A survey of crystals of space group Amm2 in search of a wanted minimum direct gap

The task is to pick, from 8 crystals of space group Amm2, a crystal with a minimum direct gap of 2.293 eV within 0.060 eV. We calculate the minimum direct gap with vdW-DF-C09 in SIESTA, one candidate at a time.

We begin from the volume per atom of each candidate, known from earlier calculations and shown in the table below.

```
candidate	volume per atom (Å³)
Al4SbAs3	24.81
Ba2ZrTiO6	13.92
KLaTi2O6	11.85
CaZn2CdO4	14.60
BaTiO3	12.75
SnPbSeS	25.91
BaSn2PbO6	14.29
LiBiS2	22.40
```

The choice is guided by a trend seen in earlier results for crystals of space group Amm2: a larger volume per atom mostly comes with a smaller minimum direct gap. Starting with BaSn2PbO6, we obtain 1.104 eV. Being below the target, this points to a smaller volume per atom, so we try BaTiO3 at 12.75 Å³. It yields 2.295 eV. This crystal is the one we were looking for, found after two runs.